For BN (P6_3/mmc), we look for the strain along [1-100] under uniaxial stress that brings the band gap to 3.420 eV, to within 0.009 eV, using LDA calculations in CP2K 2026.2. Runs can be done only at -3, -1.5, 0, +1.5 and +3 %, and at no other settings.

First up is +3 %, giving 3.290 eV.

Run one used an extreme setting, and its value was too low. That leaves settings on one side only, and 0 % comes next, giving 3.414 eV. Close enough to 3.420 eV, so no further runs are needed.